Finding the biaxial strain in the (10-10) plane that gives Zn2Al2O5 (P6_3/mmc) a chosen mean nearest-neighbour distance

Using PBEsol in VASP, we search for the biaxial strain in the (10-10) plane at which the mean nearest-neighbour distance of Zn2Al2O5 (P6_3/mmc) comes to 1.905 Å, allowing a deviation of 0.001 Å. The calculations cover only the settings -3, -2, -1 and 0 %.

At -3 %, the starting point, the calculation yields 1.887 Å.

The value so far is too low. Since stretching a crystal usually moves its atoms apart, the next run moves to -2 %, which gives 1.896 Å.

Drawing a straight line through the last two results, we expect the target at about -1.0 %. The nearest setting we can use is -1 %, which yields 1.905 Å.

This meets the target 1.905 Å within the tolerance and ends the search after three runs.